The aim is to find, among 13 point defects in crystals that contain niobium, a crystal whose defect formation energy is 1.2 eV to within 0.2 eV. Candidates are calculated one after another using SevenNet-l3i5 in SevenNet. Earlier calculations provide the outward shift of the neighbours for every candidate, as given in the following table.

\begin{tabular}{lrrr}
\hline
candidate & crystal structure & defect & mean outward shift of neighbours (Å) \\
\hline
TaNb5AsP5 & Cm & As-on-Nb antisite (site 5 of 5), cell of 36 atoms & 0.09 \\
BaSrNb2O6 & P4/mmm & O vacancy (site 2 of 3), cell of 29 atoms & -0.15 \\
YNbO4 & P2/c & O vacancy (3-fold site), cell of 23 atoms & 0.14 \\
KNbO3 & P4mm & O vacancy (next to 1 Nb), cell of 29 atoms & 0.32 \\
Na2TaNbO6 & R-3 & Na-on-Nb antisite, cell of 40 atoms & 0.18 \\
NbVCN & P3m1 & Nb vacancy, −1.5\% biaxial strain in the (0001) plane, cell of 35 atoms & 0.00 \\
TaNb5As6 & P-6m2 & Nb vacancy (site 2 of 3), cell of 35 atoms & -0.07 \\
NbFeSb & half-Heusler & Fe vacancy, cell of 23 atoms & -0.03 \\
Nb4CN3 & Cm & Nb vacancy (next to 1 C and 5 N), cell of 23 atoms & 0.14 \\
Ta3Nb2CN4 & P3m1 & C vacancy, cell of 39 atoms & 0.04 \\
NbWTe4 & – & Nb vacancy, sheet, cell of 35 atoms & 0.07 \\
NbC & zinc blende & C vacancy, cell of 31 atoms & -0.01 \\
Hf2TiNb3N6 & P3m1 & Ti vacancy, cell of 47 atoms & 0.08 \\
\hline
\end{tabular}

Among point defects in crystals that contain niobium, a larger outward shift of the neighbours has in earlier results mostly gone together with a higher defect formation energy. The search makes use of this tendency.

The first result, for the Nb vacancy in NbWTe4, is 2.1 eV. The value lies above the target. Moving to a smaller outward shift of the neighbours, the next choice is the C vacancy in Ta3Nb2CN4 (outward shift of the neighbours: 0.04 Å), with the result 1.2 eV. This is the crystal that was sought, and the search ends here.